Our question: at what pressure does the lattice parameter c of GaInAsN (R3m) reach 18.7576 Å, within 0.0300 Å? We answer it with MACE-MPA-0 calculations in MACE 0.3.16. Keep in mind that we cannot pick any setting we like. Runs exist for 0, 2, 4 and 8 GPa and nothing else.

Run one, at 8 GPa, gives 18.2090 Å. Physics tells us that pressure usually shortens the lattice parameters. The value is too low, so we step to 4 GPa. The result is 18.4433 Å. Fit a straight line to the last two points. The target falls at roughly -1.4 GPa. So we run at 0 GPa, the nearest setting. We get 18.7777 Å. The search ends here. 18.7777 Å at 0 GPa meets the target of 18.7576 Å.